At which pressure does the lattice parameter a of ZrPbSeO2 (P4/mmm) reach 4.093 Å, within 0.004 Å? Calculations with PBEsol in ABINIT answer this. No setting other than 0, 3, 6 and 12 GPa can be run.

Starting at 0 GPa, we obtain 4.138 Å. With the value too high and given that pressure usually shortens the lattice parameters, the search continues at 3 GPa: 4.113 Å.

From a straight line through the last two runs, the estimate is 5.4 GPa. The run at 6 GPa, nearest to it, gives 4.091 Å. That matches 4.093 Å within tolerance, so the search stops here, after three runs.

The full sequence of runs is given below.

```
pressure (GPa),a (Å)
0,4.138
3,4.113
6,4.091
```